**Target band gap of ScGaIn2N4 (Cmmm) by varying the strain along [001] under uniaxial stress**

Using Quantum ESPRESSO and PBE, we sought the strain along [001] under uniaxial stress at which the band gap of ScGaIn2N4 (Cmmm) comes to 0.47 eV, with a tolerance of 0.01 eV. We can run at 0, +0.75, +1.5 and +2.25 % and at no other setting.

The first run, at 0 %, gives 0.52 eV.

Since the first run was already at an end of the range and came out too high, all remaining settings lie on one side. +0.75 % is next and gives 0.47 eV.

That matches 0.47 eV within tolerance, so the search stops here, after two runs.